**Which of the crystals that contain niobium has the wanted band gap**

Among 15 crystals that contain niobium, I looked for one with a band gap of 3.5 eV to within 0.2 eV, running HSE06 in VASP 6.6.1 on one candidate after the other. The volume per atom of each candidate is already known from earlier calculations:

| candidate | structure | volume per atom (Å³) |
|---|---|---|
| TaNb3Ga4O16 | C2 | 10.58 |
| RbNbO3 | P4mm | 16.53 |
| NbCu3Se4 | I-42m | 22.24 |
| NbRuAs | half-Heusler | 17.09 |
| KNbS3 | cubic perovskite | 22.56 |
| NbTlF8 | Amm2 | 13.97 |
| Nb2MoO8 | Cmm2 | 13.84 |
| TaNbGa2O8 | P2 | 10.60 |
| KNbSe3 | cubic perovskite | 26.13 |
| Sr2NbAlO6 | Fm-3m | 11.74 |
| Nb3Pt | Pm-3n | 17.03 |
| KNbO3 | R3m | 12.94 |
| MgNbVO6 | Cm | 11.69 |
| LiNbO3 | P4mm | 12.45 |
| NbN | WC type | 10.63 |

For crystals that contain niobium, earlier results link a larger volume per atom to a smaller band gap in most cases. This is used to pick the next candidate.

The first candidate is Nb3Pt, with a band gap of 0.0 eV. The last result lies below the target. Going to a smaller volume per atom, the choice is TaNb3Ga4O16 with 10.58 Å³, giving 4.8 eV. A linear estimate from the last two points places the target near a volume per atom of 12.33 Å³. The nearest candidate left is LiNbO3 (12.45 Å³), which gives 3.5 eV. This is close enough to 3.5 eV, and the search ends here after three runs.